# Mean nearest-neighbour distance of crystals of space group P4/mmm: search for a target value

The aim is a crystal among 15 crystals of space group P4/mmm whose mean nearest-neighbour distance is 2.8690 Å, within 0.0300 Å. The mean nearest-neighbour distance is obtained with PBE+D4 in CP2K for one candidate after another. Below, each candidate is listed with its known mean atomic mass.

| candidate | mean atomic mass (u) |
|---|---|
| Rb2MgZnF6 | 37.46 |
| Mg2AgAu | 88.36 |
| CuSe3 | 75.11 |
| RbNaBr2 | 67.07 |
| Rb2SrZnF6 | 43.79 |
| BaCa2BiN | 88.09 |
| Rb2CaH2Cl2 | 40.56 |
| AgSe3 | 86.20 |
| AuSe3 | 108.47 |
| Rb2NaBiF6 | 51.69 |
| CaAg2H2Cl2 | 46.96 |
| Cs2CaH2Cl2 | 54.12 |
| Na4SrSe2F2 | 41.72 |
| SrCaSbI | 94.09 |
| BiSe3 | 111.47 |

Earlier results for crystals of space group P4/mmm show that those with a higher mean atomic mass mostly have a larger mean nearest-neighbour distance. This trend guided the choice of candidates. The first candidate is Rb2NaBiF6, with a mean nearest-neighbour distance of 2.3969 Å. Since the value is below the target, Mg2AgAu is chosen for its higher mean atomic mass of 88.36 u. Its result is 2.8513 Å. This crystal satisfies the target, and no further candidates are needed.